For Hf3GeO8 (Cmmm), the lattice parameter a depends on the pressure. Runs with PBEsol in VASP find the pressure that gives 7.0039 Å, within 0.0060 Å. The choice of setting is limited to 0, 3, 6, 9 and 12 GPa.

The first run, at 0 GPa, gives 7.0611 Å. The value is too high. We know that pressure usually shortens the lattice parameters. So we move to 6 GPa. The result is 7.0010 Å.

This is close enough. The search stops. Interpolation between the runs puts exactly 7.0039 Å at about 5.71 GPa.